For Ba2ZnSb2 (Ibam), the question is what biaxial strain in the (001) plane gives a mean nearest-neighbour distance of 3.0439 Å, within 0.0010 Å. Runs at different settings were calculated in SIESTA with PBE. Calculations can only be carried out at the following settings: -1, -0.5, 0, +0.5 and +1 %.

A first run is made at −1 %, and it gives 3.0211 Å. Because stretching a crystal usually moves its atoms apart, and the value at this point is too low, it makes sense to move to 0 %. This run gave 3.0327 Å. A linear estimate from the last two runs gives about +0.97 %. The next run is therefore made at +1 %, the nearest available setting, and gives 3.0439 Å. The result is within the tolerance, so the search is complete after three runs.